To find which of 13 crystals that contain hafnium reaches a density of 8.044 g/cm³ within 0.300 g/cm³, calculations with MACE-MPA-0 in MACE are made candidate by candidate. Listed below is the mean atomic mass of every candidate, which is known in advance.

<table>
<tr><th>candidate</th><th>mean atomic mass (u)</th></tr>
<tr><td>HfNiSi4 (R-3m)</td><td>58</td></tr>
<tr><td>Ba3HfTi2O9 (Cmm2)</td><td>55</td></tr>
<tr><td>Hf2Ta3C5 (I4/mmm)</td><td>96</td></tr>
<tr><td>Sr3Hf2NbO9 (P4/mmm)</td><td>57</td></tr>
<tr><td>HfNb3O8 (Imm2)</td><td>49</td></tr>
<tr><td>CaHfTiPbO6 (Pm)</td><td>57</td></tr>
<tr><td>HfWN2 (P-6)</td><td>98</td></tr>
<tr><td>ZrHfTaN3 (P-3m1)</td><td>82</td></tr>
<tr><td>Ba2HfNbO6 (Fm-3m)</td><td>64</td></tr>
<tr><td>Rb2HfCl6 (Fm-3m)</td><td>62</td></tr>
<tr><td>Hf6NbVN8 (P2/m)</td><td>83</td></tr>
<tr><td>Zr2HfSiO8 (C222)</td><td>43</td></tr>
<tr><td>ZrHfTi2Se8 (Pm)</td><td>83</td></tr>
</table>

Since earlier results for crystals that contain hafnium show a higher mean atomic mass mostly going with a higher density, the candidates are chosen accordingly.

The search starts with HfNiSi4, which gives 6.230 g/cm³.

That is too low, so a crystal with a higher mean atomic mass comes next: Ba2HfNbO6, whose mean atomic mass is 64 u. It gives 7.274 g/cm³.

Too low a result calls for a higher mean atomic mass, and ZrHfTaN3, with 82 u, gives 11.786 g/cm³.

The search ends here without a suitable crystal. Its guiding rule, applied to the results obtained so far, points to a mean atomic mass between 64 u and 82 u, yet no remaining candidate lies in this interval. Closest was Ba2HfNbO6, with 7.274 g/cm³.